**Finding the share of Ge replaced by Sn that gives Ge (diamond) the wanted mean nearest-neighbour distance**

We seek the share of Ge replaced by Sn at which Ge (diamond) attains a mean nearest-neighbour distance of 2.72 Å to within 0.02 Å, determining it through rVV10 calculations in the unnamed code. Calculations are available only at 0, 25, 50, 75 and 100 %, so the answer has to be drawn from these settings.

The opening run is made at 0 % and returns 2.51 Å. A value that is too low at the very end of the range leaves only the settings on one side to be tried, and the search accordingly moved to 25 %, where the result was 2.58 Å.

On a linear estimate the target lies at about 75 %, and at 75 %, the nearest setting available, one obtains 2.78 Å. A linear estimate based on the two latest runs gives roughly 60 %, and the calculation at the closest available setting, 50 %, returns 2.71 Å. As this result falls within the tolerance around the target of 2.72 Å, the search stopped at this point.

The following table gathers all of the runs just described, kept in their original sequence.

```
share replaced (%)  mean nearest-neighbour distance (Å)
0                                                  2.51
25                                                 2.58
75                                                 2.78
50                                                 2.71
```